# Matching a wanted density for CuAgCl2 (R3m) by adjusting the pressure

Target: a density of 4.691 g/cm³ for CuAgCl2 (R3m), give or take 0.040 g/cm³. The setting to find is the pressure. Calculations are done with PBE in VASP. The available settings are 0, 1.5, 3 and 6 GPa. There are no runs at any other setting.

First run, at 0 GPa: 4.332 g/cm³. We know that pressure raises the density. With the current value too low, that points to 3 GPa, and the run there gives 4.685 g/cm³. That is within the tolerance, so the search stops here.